Setting the share of In replaced by Al so that InSe (P6_3/mmc) has the required mean nearest-neighbour distance

Task: determine the share of In replaced by Al for which the mean nearest-neighbour distance of InSe (P6_3/mmc) equals 2.6016 Å to within 0.0100 Å, using r2SCAN+D3(BJ) calculations in VASP. Calculations can only be run at the following settings: 0, 12.5, 62.5, 75 and 100 %.

Run 1 at 75 %: 2.4554 Å.

This is too low, and one run does not show which way to go, so a second run is made at 100 %. It gives 2.4414 Å.

The last step went the wrong way, so we go to 62.5 %, on the other side. It gives 2.4611 Å.

Right direction, but not far enough. The next run, at 12.5 %, gives 2.5984 Å.

This meets the target: at 12.5 % the value is 2.5984 Å, against 2.6016 Å, after four runs.